The goal is the biaxial strain in the (0001) plane at which CdI2 (P-3m1) has a strain normal to the plane of 2.2 %, to within 0.2 %. Each run uses PBE+D3(BJ) in Quantum ESPRESSO. Runs are possible only at -3, -1.5, +1.5 and +3 %.

We start at +1.5 % and get −1.2 %. The value so far is too low. Since a crystal that is stretched in a plane usually gets thinner across it, the next setting is −3 %. It gives 2.2 %. The target is 2.2 %, and this result lies within the tolerance. We stop here.